## Finding the strain along [1-100] under uniaxial stress that gives Mg3H4O5 (P-3m1) a chosen transverse strain

Task: find the strain along [1-100] under uniaxial stress that gives Mg3H4O5 (P-3m1) a transverse strain of 0.42 %, within 0.04 %. The answer comes from r2SCAN+D3(BJ) calculations done in VASP 6.6.1. Runs can only be done at -2, -1, +1 and +2 %.

At +2 %, the first value is -0.38 %.

The current result is too low, and a crystal that is stretched in one direction usually shrinks across it. The search therefore continues with -1 %, which gives 0.20 %.

Drawing a straight line through the last two results puts the target near -2.1 %. The next run is at -2 %, the nearest setting available, and gives 0.42 %.

That meets the target within the tolerance, so the search finishes with three runs.

The runs above are gathered in one table, in the order of calculation.

```
strain (%)  transverse strain (%)
2                           -0.38
-1                           0.20
-2                           0.42
```